Adjusting the biaxial strain in the (0001) plane to reach a target mean nearest-neighbour distance in V2CoNiSi8 (R3m)

We look for the biaxial strain in the (0001) plane at which V2CoNiSi8 (R3m) has a mean nearest-neighbour distance of 2.331 Å. A result within 0.001 Å of this counts as a match. All runs use PET-MAD-S 1.6 in UPET 0.3.1. It helps to know from the start that runs are possible only at -1, 0, +1 and +2 % and at no setting in between.

To start, we run the calculation at 0 %. It gives 2.339 Å. Let us use what we know from physics. The current value is too high, and stretching a crystal usually moves its atoms apart. That points us toward −1 %, and the calculation gives 2.331 Å. This is within the tolerance, so we stop. In total the search needed two runs.